The question is which of 12 crystals that contain sulfur has a Young's modulus of 52 GPa, within 3 GPa. The Young's modulus is calculated for one candidate at a time with SevenNet-0+D3(BJ) in SevenNet 0.13.0. The mean nearest-neighbour distance of each candidate is known from earlier calculations and is listed below.

| candidate | mean nearest-neighbour distance (Å) |
|---|---|
| CdHg4S5 (I-4m2) | 2.56 |
| Hf3TiS8 (P2/m) | 2.49 |
| AlGaIn2S6 (P-6m2) | 2.43 |
| W4Te3S5 (Pm) | 2.49 |
| Li3PSe2S2 (Fmm2) | 2.23 |
| Ba2Hf2S3O3 (Fmmm) | 2.42 |
| CsRbS (P4/nmm) | 3.27 |
| ZrTiSe2S2 (P3m1) | 2.53 |
| CuBSeS (I2_12_12_1) | 2.04 |
| Bi4S4I3Cl (Pm) | 2.80 |
| SbAsTe2S (R3m) | 2.84 |
| Bi2Sb2TeSe2S3 (Pm) | 2.77 |

For crystals that contain sulfur, those whose mean nearest-neighbour distance is larger have mostly had a Young's modulus that is lower, according to earlier results. That guides which candidate comes next.

Bi4S4I3Cl is calculated first and gives 24 GPa.

Too low, so I pick CdHg4S5, whose mean nearest-neighbour distance is smaller at 2.56 Å. Its result is 23 GPa.

The result for CdHg4S5 goes against the guide, so mean nearest-neighbour distance cannot be the only factor. The search continues from here. Since the value is too low, a smaller mean nearest-neighbour distance is needed. Ba2Hf2S3O3 has 2.42 Å and gives 156 GPa.

The last two results, on a straight line, call for a mean nearest-neighbour distance near 2.53 Å. ZrTiSe2S2 comes closest with 2.53 Å and gives 52 GPa.

This is the crystal that was looked for, so the search ends here.